Among 10 crystals that contain indium, a crystal is sought with an effective electron mass of 0.194 mₑ, within a tolerance of 0.010 mₑ. The effective electron mass of each candidate is calculated in turn with PBEsol, using VASP.

Previous calculations supply the following values of the minimum direct gap for the candidates.

| candidate | structure | minimum direct gap (eV) |
|---|---|---|
| Al3In2P4N | Cm | 0.712 |
| Al2In2Sb3As | Pmm2 | 0.324 |
| NaInSe2 | R-3m | 1.217 |
| AlInO3 | R3c | 2.395 |
| Sc5AlIn2N8 | P2 | 1.273 |
| Ca2In2O5 | Pmm2 | 1.347 |
| AlInP2 | R3m | 1.544 |
| MgAlInO4 | Imma | 2.633 |
| Al2InP3 | I-4m2 | 1.689 |
| AlInCu2Te4 | I-4 | 0.541 |

Previous results for crystals that contain indium indicate that the effective electron mass is mostly larger where the minimum direct gap is larger. This relation informs the selection.

For NaInSe2, the first candidate, the calculation yields 0.336 mₑ.

The result lies above the target. A candidate with a smaller minimum direct gap is therefore selected, namely Al2In2Sb3As, at 0.324 eV, and its calculation yields 0.037 mₑ.

A straight line through the preceding two results meets the target at a minimum direct gap of approximately 0.793 eV. The candidate closest to this is Al3In2P4N, with 0.712 eV, and it yields 0.161 mₑ.

The search concluded without a result after three runs. Taken together with the guiding criterion, the computed values indicate a minimum direct gap between 0.712 eV and 1.217 eV for the sought crystal, but no untried candidate lies within that range. Of the crystals studied, Al3In2P4N came nearest, with 0.161 mₑ.